Using Quantum ESPRESSO and rev-vdW-DF2, we look for the biaxial strain in the (0001) plane at which the calculated density of states near the Fermi level of SiPbSe3 (R3m) equals 0.199 states/eV per atom, allowing a deviation of 0.004 states/eV per atom. The set of possible settings is fixed: runs can be made at -1.6, -0.8, 0, +0.8 and +1.6 %, but not at any other value.

Our first run is at 0 %, and it comes out at 0.235 states/eV per atom. Because the result is too high and a single run says nothing about the direction, we add a run at -1.6 %. The result is 0.201 states/eV per atom. This meets the target of 0.199 states/eV per atom within the tolerance, and the search is complete.